This search looks for the biaxial strain in the (0001) plane that gives AlInP2 (P3m1) a band gap of 0.87 eV, to within 0.03 eV. Each run is a PBEsol calculation in SIESTA. Runs can be made at -4.5, -3, -1.5 and 0 % only.

A first calculation at 0 % yields 1.38 eV. A result that is too high at an extreme setting leaves settings on one side only. The search therefore continued with -3 %. This run gave 1.07 eV.

A linear estimate from the last two runs puts the target near -4.9 %. The closest setting is -4.5 %, which gives 0.87 eV. The value is within the tolerance of the target, so the search stopped.